This section searches 9 crystals that contain molybdenum for a crystal with a volume per atom of 27.08 Å³, allowing a deviation of 0.50 Å³. Calculations with PBE in VASP are carried out for one candidate after another. The table lists each candidate together with its mean atomic mass, which is already known.

```
candidate     structure  mean atomic mass (u)
Mo2Se2S          P6/mmm                    76
Be3Mo             Pm-3n                    31
MoSe2          fluorite                    85
Mo2Te      antifluorite                   106
MoP3         Cu3Au type                    47
ZrMoGe4           F-43m                    80
MoP              P4/mmm                    63
ZrMoGe4           P-3m1                    80
MoTe2             P-3m1                   117
```

For crystals that contain molybdenum, earlier results show a general trend: where the mean atomic mass is higher, the volume per atom is mostly larger. This trend guides the choice.

The first candidate is ZrMoGe4 (P-3m1), whose volume per atom comes out as 18.15 Å³.

This is too low, so the next candidate should have a higher mean atomic mass: MoTe2, with 117 u. It gives 29.59 Å³.

Drawing a straight line through the two most recent results points to a mean atomic mass near 109 u. Among the crystals left, Mo2Te, at 106 u, is nearest, and its result is 20.27 Å³.

The search ended without a match. Judging from the results so far and the rule that guided the search, the sought crystal should have a mean atomic mass between 106 u and 117 u, but none of the untried candidates falls in that range. The closest result, 29.59 Å³, belonged to MoTe2.